For Si2GeO6 (C2), the aim is a band gap of 6.42 eV within 0.01 eV. The strain along [100] under uniaxial stress is varied, and each setting is calculated with HSE06@PBE in GPAW. Before these calculations, all structures were relaxed with PBE. The calculations are restricted to the following settings: 0, +1, +2 and +3 %.

Starting at +3 %, we obtain 6.39 eV. With the first run at the extreme setting and its value too low, there is no room to move outward. The search proceeds with +1 % and obtains 6.45 eV. From a straight line through the latest two values, the target falls at roughly +2.0 %. Running the nearest setting, +2 %, gives 6.42 eV. The result is close enough to the target of 6.42 eV, and the search stops after three runs.